Among 10 crystals that contain hafnium, a crystal with a mean nearest-neighbour distance of 2.1922 Å, within 0.0200 Å, is sought. Candidates are calculated one after the other with r2SCAN+rVV10 in the unnamed plane-wave code.

Known values of the mean atomic mass are available for every candidate, as listed here.

```
candidate            mean atomic mass (u)
Mg4ZrHfO8 (C2/m)                    35.35
ZrHfTiN3 (Imm2)                     59.93
Zr3HfSe12 (Cm)                      87.49
HfSnTe2Se2 (P3m1)                  118.39
Hf3CoNiSi3 (Cmc2_1)                 92.17
HfPd3 (R-3m)                       124.44
ZrHfPb2O6 (P4/mmm)                  78.01
ZrHfSi2S2 (P4mm)                    65.00
HfSiSnC (R3m)                       84.32
ZrHf3N4 (Pmmm)                      85.34
```

Earlier results for crystals that contain hafnium show that those with a higher mean atomic mass mostly have a larger mean nearest-neighbour distance. This trend is used to guide the choice of candidates.

A first calculation was made for ZrHfPb2O6, giving 2.2340 Å.

The last result lies above the target, which points to a crystal with a lower mean atomic mass. ZrHfSi2S2, at 65.00 u, produces 2.5972 Å.

With ZrHfSi2S2, the result moved in the wrong direction, contrary to the rule of thumb. The mean atomic mass alone is evidently not decisive, and the search was carried on. Since the result was too high, Mg4ZrHfO8 was chosen next for its lower mean atomic mass of 35.35 u. A value of 2.0285 Å was obtained.

Since the result was too low, ZrHfTiN3 was chosen next for its higher mean atomic mass of 59.93 u. A value of 2.1989 Å was obtained.

The result matches the target, 2.1922 Å, and this crystal is accepted. The search is completed after four runs.